Problem: which of 8 crystals of space group Fm-3m has a mean nearest-neighbour distance of 2.1564 Å, within 0.0020 Å? The mean nearest-neighbour distance is calculated with PBE+U in Quantum ESPRESSO, one candidate at a time.

The mean atomic mass is already known for each candidate and is listed below.

| candidate | mean atomic mass (u) |
|---|---|
| TiSnPb2O6 | 67.70 |
| Sr2HfTiO6 | 49.76 |
| Ba2ZrTiO6 | 50.97 |
| Ca2TiPbO6 | 43.12 |
| Sr2ZrTiO6 | 41.03 |
| BaSrTi2O6 | 41.67 |
| Ba2TiSnO6 | 53.72 |
| KLaTi2O6 | 36.97 |

Within crystals of space group Fm-3m, earlier results show that candidates with a higher mean atomic mass mostly have a larger mean nearest-neighbour distance. The next candidate is chosen accordingly.

The search begins with BaSrTi2O6, which gives 2.1655 Å.

The value is above the target. The next candidate, KLaTi2O6, has a lower mean atomic mass of 36.97 u and yields 2.1322 Å.

A line through the last two points meets the target at a mean atomic mass of about 40.39 u. Sr2ZrTiO6, with 41.03 u, lies closest and yields 2.1630 Å.

The search ends without a match. From the results so far and the rule that guided the search, the wanted crystal should have a mean atomic mass between 36.97 u and 41.03 u, but none of the untried candidates falls in that interval. The closest result was that of Sr2ZrTiO6, at 2.1630 Å.